# Target density of AlInP2 (P3m1): search over biaxial strain in the (0001) plane

The density of AlInP2 (P3m1) is to reach 3.88 g/cm³, within 0.01 g/cm³, by choice of the biaxial strain in the (0001) plane. Runs use SCAN in VASP 6.6.1. Runs are possible only at the following settings: -4.5, -3, -1.5 and 0 %.

First run at 0 %: 3.71 g/cm³. The current value is too low. It is known that stretching a crystal usually lowers its density. The next setting is therefore -1.5 %, giving 3.79 g/cm³. A straight line through the last two runs reaches the target at about -3.2 %. The nearest available setting, -3 %, gives 3.88 g/cm³. That is close enough to the target, so the search stops here.